### Finding a crystal with the wanted minimum direct gap among crystals that contain silicon

Among 12 crystals that contain silicon, we want one whose minimum direct gap comes to 2.68 eV, within 0.10 eV. Calculations run one candidate at a time with LDA in FLEUR. All calculations start from structures relaxed with PBEsol.

Below is the mean atomic mass for all candidates, known before the search starts.

```json
[
  {"candidate": "TiSiC2", "structure": "P6_3mc", "mean atomic mass (u)": 25},
  {"candidate": "SiC", "structure": "wurtzite", "mean atomic mass (u)": 20},
  {"candidate": "SiGe", "structure": "P3m1", "mean atomic mass (u)": 50},
  {"candidate": "HfSiC2", "structure": "R3m", "mean atomic mass (u)": 58},
  {"candidate": "TiPtSi", "structure": "half-Heusler", "mean atomic mass (u)": 90},
  {"candidate": "VCoSi", "structure": "half-Heusler", "mean atomic mass (u)": 46},
  {"candidate": "Si3GeC4", "structure": "P3m1", "mean atomic mass (u)": 26},
  {"candidate": "MgSiO3", "structure": "R-3", "mean atomic mass (u)": 20},
  {"candidate": "Si3Ge", "structure": "P2_1/m", "mean atomic mass (u)": 39},
  {"candidate": "MgSiP2", "structure": "I-42d", "mean atomic mass (u)": 29},
  {"candidate": "Si3N4", "structure": "Fd-3m", "mean atomic mass (u)": 20},
  {"candidate": "GeSiC2", "structure": "R3m", "mean atomic mass (u)": 31}
]
```

For crystals that contain silicon, earlier calculations suggest that the mean atomic mass and the minimum direct gap tend to move in opposite directions: a higher mean atomic mass mostly means a smaller minimum direct gap. That guides which candidate to try.

The first candidate is Si3Ge, and its minimum direct gap comes out as 0.19 eV. That is too low, so a crystal with a lower mean atomic mass is next: SiC, whose mean atomic mass is 20 u. It gives 3.87 eV. Following a straight line through the two latest results, we aim for a mean atomic mass of about 26 u. That points to Si3GeC4 (26 u), which gives 3.23 eV. A linear estimate based on the last two results gives a mean atomic mass of roughly 31 u. Among those left, GeSiC2 is closest at 31 u. Its result is 2.69 eV. That fits the target of 2.68 eV, so this crystal is the answer.